### The minimum direct gap of crystals that contain antimony: a targeted search

The target is a minimum direct gap of 1.27 eV, within 0.04 eV, among 8 crystals that contain antimony. The minimum direct gap is obtained for one candidate at a time from PBE+D3(BJ) calculations in GPAW. The calculations were performed on structures relaxed beforehand with r2SCAN.

The table below lists the candidates together with their mean atomic masses, which are already known.

\begin{tabular}{lrr}
\hline
candidate & structure & mean atomic mass (u) \\
\hline
MgSb2O6 & P4\_2/mnm & 40.4 \\
Al3Sb2As & Imm2 & 66.6 \\
BiSbSe4 & Cmcm & 107.8 \\
BSbO4 & P3\_121 & 32.8 \\
CdSb2 & Pna2\_1 & 118.6 \\
Al5GaSb6 & Cm & 77.9 \\
MgSb2O6 & Cmmm & 40.4 \\
AlGa2InSb4 & Pmm2 & 96.0 \\
\hline
\end{tabular}

For crystals that contain antimony, earlier results indicate that the minimum direct gap is mostly smaller where the mean atomic mass is higher. The choice of the next candidate follows this.

A first calculation for AlGa2InSb4 yields 0.16 eV.

Since the value is too low, a candidate with a lower mean atomic mass follows, namely MgSb2O6 (P4_2/mnm) with 40.4 u. The calculation gives 1.28 eV.

This identifies the crystal sought, after two runs.